## Which biaxial strain in the (10-10) plane gives Ti2AlC (P6_3/mmc) the volume per atom I want

Goal: a volume per atom of 14.7 Å³ for Ti2AlC (P6_3/mmc), within 0.1 Å³, by adjusting the biaxial strain in the (10-10) plane. Calculations: PBEsol, the unnamed code. The only settings available for runs are 0, +1.5, +3 and +4.5 %.

The first run, at 0 %, gives 13.6 Å³. The result so far is too low. Since stretching a crystal usually gives it more volume, I moved to +3 %, which gives 14.3 Å³. A straight line through the last two runs reaches the target at about +4.7 %. The nearest setting available is +4.5 %, which gives 14.6 Å³. That is within the tolerance, so the search ends here.